I searched for the pressure that gave NbAl2 (I4/mmm) a Fermi velocity of 4.38 ×10⁵ m/s within 0.01 ×10⁵ m/s, calculating each setting with LDA in FLEUR. The geometries came from an earlier relaxation with PBEsol. The calculations could only be run at 0, 3, 6 and 9 GPa.

Starting at 3 GPa, I got 4.48 ×10⁵ m/s. This was too high. With only one result I could not tell which way to move, so the second run was at 0 GPa, giving 4.38 ×10⁵ m/s. The result was within the tolerance, which ended the search after two runs.